A search over crystals of space group P2_1/c for a chosen minimum direct gap

The task is to find, among 13 crystals of space group P2_1/c, a crystal whose minimum direct gap is 1.268 eV to within 0.200 eV. Each candidate is calculated in turn with r2SCAN, using the unnamed plane-wave code.

Before starting, we gather the mean nearest-neighbour distance of each candidate from earlier calculations in the following table.

```
candidate	mean nearest-neighbour distance (Å)
ZrO2	2.087
TiO2	1.906
LiAgF4	1.907
CoP2	2.197
CdP4	2.276
IrAs2	2.442
LiBiO3	2.006
La2ScInO6	2.166
MgSiO3	1.692
ZrS2	2.547
I2O5	1.816
RhP2	2.252
HgP4	2.244
```

Earlier results for crystals of space group P2_1/c show that those with a larger mean nearest-neighbour distance mostly have a smaller minimum direct gap, and we use this to guide the choice of candidates.

1. We start with I2O5, whose minimum direct gap comes out as 3.279 eV.
2. The result lies above the target. Following the rule of thumb, we pick a crystal whose mean nearest-neighbour distance is larger, namely ZrO2 (2.087 Å), and obtain 4.202 eV.
3. The rule of thumb fails for ZrO2, whose result lies further from the target than before. The mean nearest-neighbour distance alone does not settle the matter, and we carry on. Since we are above the target, the next candidate should have a larger mean nearest-neighbour distance. We choose ZrS2, whose mean nearest-neighbour distance is 2.547 Å, and get 1.354 eV.

This is the crystal we wanted, found after three runs.